# Finding the isotropic strain that gives HfN (rock salt) a chosen shortest interatomic distance

At what isotropic strain does the shortest interatomic distance of HfN (rock salt) reach 2.13 Å, to within 0.01 Å? We answer this with calculations using r2SCAN in the unnamed code. We can carry out runs at -5.99, -3.93, 0 and +0.9 % and at no other settings.

Starting at 0 %, we find 2.26 Å.

So far the value is too high. Physics gives a clear hint here: stretching the lattice lengthens the bonds. Following that hint, we move to -5.99 % and obtain 2.13 Å.

The search is finished, since this value is close enough to 2.13 Å. It took two runs.